**A target band gap among crystals of space group Pm**

Among 9 crystals of space group Pm, we look for one with a band gap of 1.7 eV within 0.1 eV. HSEsol calculations in VASP 6.6.1 handle one candidate after the other. The crystal structures come from an earlier relaxation with PBE.

Each candidate comes with a known mean atomic mass, listed below.

| candidate | mean atomic mass (u) |
|---|---|
| Ga4Sb2AsP | 78.5 |
| CaZn3O4 | 37.5 |
| Sb4Te4SeS | 110.8 |
| TiSiC2 | 25.0 |
| Ge5SnN8 | 42.4 |
| YAlGa2N4 | 38.9 |
| Zr3Si3N8 | 33.6 |
| SrPbS2O6 | 45.5 |
| WSnO5 | 54.6 |

The search draws on a trend from earlier results: crystals of space group Pm with a higher mean atomic mass mostly have a smaller band gap.

1. CaZn3O4 comes first and gives a band gap of 2.8 eV.
2. That is too high, so the next candidate has a higher mean atomic mass: WSnO5, at 54.6 u. It gives 1.7 eV.

The result falls within the tolerance of the target, so this crystal is the one sought, found after two runs.